At which share of Ge replaced by Sn does the volume per atom of Ge (diamond) come to 28.7 Å³, within 0.6 Å³? Calculations with PBE in VASP answer this. The data set covers 0, 37.5, 50, 75 and 100 % and no intermediate settings.

First, at 100 %: 36.8 Å³. A first run at the edge of the range gave a value that was too high. Because settings remain on one side only, 75 % is tried next. It gives 33.3 Å³. A linear estimate from the previous two runs gives about 42 %. Next comes 37.5 %, the nearest available setting, with 28.4 Å³. This is within the tolerance, so the search ends here.